The goal is a mean nearest-neighbour distance of 2.5925 Å, within 0.0500 Å, and the candidates are 11 crystals that contain sodium. Calculations with PET-OMat-S in UPET 0.3.1 are done for one candidate at a time.

The following table gives the mean atomic mass of every candidate. These values are known beforehand.

| candidate | structure | mean atomic mass (u) |
|---|---|---|
| NaLi3H4 | Pmmm | 6.0 |
| NaCl | P6_3/mmc | 29.2 |
| NaSrLaWO6 | F-43m | 52.9 |
| Na2PdC2 | P-3m1 | 35.3 |
| NaLiSi2 | C2/c | 21.5 |
| NaNdMgHg | F-43m | 98.0 |
| Na2FeCoF6 | C2/m | 27.5 |
| NaPd3 | I4/mmm | 85.6 |
| KNa2Sb | Heusler | 51.7 |
| Na2MnCoAs2 | P-4m2 | 51.6 |
| NaVS2 | R-3m | 34.5 |

Among crystals that contain sodium, a higher mean atomic mass has mostly gone together with a larger mean nearest-neighbour distance in earlier results, and the search uses this to choose the next candidate.

1. The first candidate is KNa2Sb, and its mean nearest-neighbour distance comes out at 3.3819 Å.
2. That is too high. A candidate with a lower mean atomic mass is needed, so NaLi3H4 (6.0 u) comes next and gives 2.0505 Å.
3. A linear estimate from the last two results places the target near a mean atomic mass of 24.6 u. The closest remaining candidate is Na2FeCoF6 (27.5 u), which gives 2.1291 Å.
4. The result is below the target. We therefore move to a crystal with a higher mean atomic mass, namely Na2MnCoAs2 (51.6 u), which gives 2.6033 Å.

That value is close enough to 2.5925 Å, so this crystal is the one sought, found after four runs.